Search among crystals of three elements for a crystal with a set shear modulus

The question addressed is which of 15 crystals of three elements has a shear modulus of 63.08 GPa, within 4.00 GPa. The shear modulus is calculated one candidate at a time with PET-OMAD-S in UPET 0.3.1.

Below, the candidates are listed together with their mean nearest-neighbour distance, known from earlier calculations.

```
candidate     structure  mean nearest-neighbour distance (Å)
KInTe2           I4/mcm                                 3.03
Cd4Te3Se           Amm2                                 2.73
VRuSi      half-Heusler                                 2.45
InCuTe2           P-4m2                                 2.63
Zr2GaBi            Amm2                                 2.76
MgZn2N2           P-3m1                                 2.08
Al4InSb5            R3m                                 2.68
ScAlN2           P4/mmm                                 2.14
ZnPt6Sn           Fm-3m                                 2.78
Nb2SiC           P4/mmm                                 2.39
HfTi7S8           P-6m2                                 2.45
ZrGaNi2         Heusler                                 2.61
ScCu2Si2         I4/mmm                                 2.42
In3Au2Sb            R3m                                 2.84
CuAgI2            P-4m2                                 2.64
```

The selection is guided by a trend seen in earlier results for crystals of three elements: where the mean nearest-neighbour distance is larger, the shear modulus is mostly lower.

A first calculation was made for VRuSi, giving 39.07 GPa. Since the result was too low, Nb2SiC was chosen next for its smaller mean nearest-neighbour distance of 2.39 Å. A value of 89.98 GPa was obtained. A straight line through the last two results puts the target at a mean nearest-neighbour distance of about 2.42 Å. Of the remaining candidates, ScCu2Si2 comes nearest (2.42 Å), and it gave 60.62 GPa. This is the crystal that was looked for, and no further candidates are examined. In total, three runs were required.